### Finding a crystal with a chosen maximum zone-centre phonon frequency without LO shift among crystals that contain hafnium

We want to find, among 10 crystals that contain hafnium, a crystal with a maximum zone-centre phonon frequency without LO shift of 512.6 cm⁻¹, allowing 20.0 cm⁻¹ either way. The maximum zone-centre phonon frequency without LO shift is calculated one candidate after another with PET-OMat-S in UPET 0.3.1. For each candidate, the bulk modulus has been calculated before, and we gather these values in the table below.

\begin{tabular}{lrr}
\hline
candidate & structure & bulk modulus (GPa) \\
\hline
HfNbSi & Ima2 & 157.5 \\
HfGeO4 & Cmmm & 205.6 \\
BaHfAs2 & R-3m & 64.9 \\
HfV4N5 & I4/m & 253.5 \\
HfNb2CrC4 & R3m & 248.5 \\
HfV3Si3Ge & Pm & 157.2 \\
Zr2HfNi3 & Amm2 & 141.3 \\
YHfNbAl & Pmm2 & 82.3 \\
ZrHfCN & Pm & 234.5 \\
HfVN2 & R3m & 175.8 \\
\hline
\end{tabular}

Earlier results give a useful hint here. For crystals that contain hafnium, a higher bulk modulus mostly goes together with a higher maximum zone-centre phonon frequency without LO shift, so we can use the bulk modulus of each candidate to guide the choice.

We start with HfNbSi, for which the calculation gives 366.7 cm⁻¹.

Since the result is too low, we choose HfVN2, whose bulk modulus of 175.8 GPa is higher. The calculation gives 526.4 cm⁻¹.

The result meets the condition, so this is the crystal sought, found after two runs.